### Search over pressure for a target lattice parameter c of Mg4GaCuO6 (P2/m)

I wanted to know at which pressure the lattice parameter c of Mg4GaCuO6 (P2/m) reaches 7.1554 Å, within 0.0070 Å. I answered this with calculations using PBEsol in VASP. I can only run the calculation at the following settings: 0, 2, 4 and 8 GPa.

A first calculation at 0 GPa gives 7.3061 Å.
So far the value is too high. Since pressure usually shortens the lattice parameters, I moved to 2 GPa, which gives 7.2657 Å.
The linear estimate from the last two runs is about 7.5 GPa. I used 8 GPa, the nearest setting available, and it gives 7.1601 Å.
With this result the search is finished, after three runs in total.